9 films with (110) faces that contain fluorine are candidates. Target ionisation energy: 5.3 eV, within 0.1 eV. Each is calculated in turn with PBE in SIESTA 5.4.2.

The band gap of each candidate is known from earlier calculations.

```
candidate          crystal structure                     film  band gap (eV)
Cs2TlFeF6(110)                 Fm-3m                   13.3 Å            1.1
Li3Al3H2F10(110)                   –    9 Å, H at the surface            5.6
K2NaF3(110)                        –  11 Å, Na at the surface            4.7
Cs2ScInF6(110)                 Fm-3m                   13.4 Å            4.0
K2AgF3(110)                        –  11 Å, Ag at the surface            2.1
LiAlF4(110)                        –    9 Å, F at the surface            6.5
Li3Al3Br2F10(110)                  –   9 Å, Br at the surface            4.5
Li3Al3Cl2F10(110)                  –   9 Å, Cl at the surface            5.2
NaFeF3(110)                     Cmcm                    6.0 Å            0.2
```

In earlier results for films with (110) faces that contain fluorine, the ionisation energy is mostly higher when the band gap is larger. This is used to pick candidates. The first candidate, NaFeF3(110), gives 3.6 eV. That is too low, so the next candidate has a larger band gap: Cs2TlFeF6(110), with 1.1 eV. It gives 5.2 eV. This crystal meets the target of 5.3 eV within tolerance. Search ends.